## Screening films that contain oxygen by minimum direct gap

Question: which of 11 films that contain oxygen has a minimum direct gap of 1.38 eV, within 0.10 eV? We calculate the minimum direct gap with revPBE in SIESTA, one candidate at a time. Here is the mean nearest-neighbour distance of each candidate, known from earlier calculations:

| candidate | crystal structure | film | mean nearest-neighbour distance (Å) |
|---|---|---|---|
| YTaO4(100) | I-4m2 | 8.0 Å | 1.9871 |
| Ta2O5(010) | Pmmn | 13.1 Å | 1.9171 |
| HfO2(001) | rutile | 6.4 Å | 1.9594 |
| TiO2(001) | C2/m | 12.5 Å | 1.8723 |
| Ag6SO2(111) | – | 8 Å, S at the surface | 2.1680 |
| TiSnO4(010) | – | 10 Å, O at the surface | 1.9921 |
| Ag6SeO2(111) | – | 8 Å, Se at the surface | 2.1847 |
| In2O3(0001) | R-3c | 4.9 Å | 2.0808 |
| Ag2O(111) | – | 8 Å, O at the surface | 2.1146 |
| Nb2O5(100) | C2/m | 12.9 Å | 1.8733 |
| NaBiO2(001) | C2/c | 9.6 Å | 2.2546 |

Among films that contain oxygen, a larger mean nearest-neighbour distance has mostly gone with a smaller minimum direct gap in earlier results, so the search uses that. The first crystal calculated is Ta2O5(010). Result: 2.25 eV. Too high. So next a crystal with a larger mean nearest-neighbour distance: TiSnO4(010), whose mean nearest-neighbour distance is 1.9921 Å. It gives 1.36 eV. That fits, so the search stops with this crystal after two runs.